Finding the biaxial strain in the (0001) plane that gives CaLi4CdGe2 (R-3m) the wanted mean nearest-neighbour distance

This search looks for the biaxial strain in the (0001) plane at which the mean nearest-neighbour distance of CaLi4CdGe2 (R-3m) equals 2.7430 Å, with a tolerance of 0.0020 Å. The calculations are done with SevenNet-0 in SevenNet. Only the settings -2, -1, 0, +1 and +2 % can be computed.

A first calculation at +1 % yields 2.7391 Å. The current result is too low, and stretching a crystal usually moves its atoms apart. This points to +2 % as the next setting. The run there gives 2.7479 Å. The results for +1 % and +2 %, two neighbouring settings, enclose the target of 2.7430 Å, yet neither is within the tolerance. No setting is found. The best available is +1 %, with 2.7391 Å. Linear interpolation between the two suggests about +1.4 %.